## Finding the biaxial strain in the (001) plane at which Mg4ZnCdO6 (Pm) reaches a target band gap

Target: a band gap of 3.225 eV for Mg4ZnCdO6 (Pm), within 0.006 eV. Setting to vary: biaxial strain in the (001) plane. Each value is calculated with r2SCAN in the unnamed code. Only -1, -0.5, 0, +0.5 and +1 % can be used as settings.

The first run is at +1 %. It gives 3.123 eV. As the first run was made at an end of the range and fell short, there is just one direction left to explore. Trying +0.5 % gives 3.159 eV.

A straight line through the last two runs reaches the target at about -0.42 %. The nearest available setting is -0.5 %. It gives 3.222 eV. This meets the target of 3.225 eV. The search took three runs.